Finding the biaxial strain in the (001) plane that gives La2Lu2N3F3 (Pm) a chosen density

The aim is to find the biaxial strain in the (001) plane at which La2Lu2N3F3 (Pm) has a density of 7.74 g/cm³, within 0.02 g/cm³. Each run is an r2SCAN calculation in VASP. Runs can only be done at -2, -1, 0, +1 and +2 %.

The search starts at 0 %. The result is 7.66 g/cm³. So far the result is too low. It is known that stretching a crystal usually lowers its density. This points to −2 % as the next setting, which gives 7.81 g/cm³. By a linear estimate from the last two runs, the target lies at about −1.1 %. The next run uses the nearest setting, −1 %, and gives 7.73 g/cm³. This is within the tolerance. The search is complete.